The task is to find the strain along [11-20] under uniaxial stress at which Li4InAgSn2 (R-3m) has a uniaxial stress of -0.478 GPa, within 0.060 GPa, using PBE in VASP 6.6.1. Calculations are available only at the following settings: -1.5, -0.75, +0.75 and +1.5 %.

Starting at +1.5 %, the value comes out as 0.757 GPa. The result is too high, and because more stretching needs more tensile stress, the next setting is +0.75 %. It yields 0.375 GPa. A straight line through the last two runs reaches the target at about -0.92 %. The nearest available setting, -0.75 %, gives -0.273 GPa. By a linear estimate, the target lies at about -1.22 %. The next run uses the nearest available setting, -1.5 %, and gives -0.474 GPa. The target of -0.478 GPa is thus met within the tolerance, and the search stops here.